Finding the biaxial strain in the (0001) plane that gives NaBiS2 (R-3m) the wanted minimum direct gap

The question is at which biaxial strain in the (0001) plane the minimum direct gap of NaBiS2 (R-3m) reaches 1.571 eV, within 0.007 eV. We answer it with revPBE calculations in FLEUR. The structures weren't relaxed again. They had been relaxed with PBEsol before. We can only run the calculation at a fixed set of settings, namely 0, +0.75, +1.5 and +2.25 %.

Starting at 0 %, the result is 1.709 eV. So the opening run was at the edge of the range, and it gave too high a value. There is no room to go further out, which means every remaining candidate is on one side. We take +1.5 % next and get 1.617 eV.

A straight line through the last two results hits the target at roughly +2.25 %. The nearest setting to that is +2.25 %, which gives 1.572 eV. So the result falls within the tolerance, and the search is finished after three runs.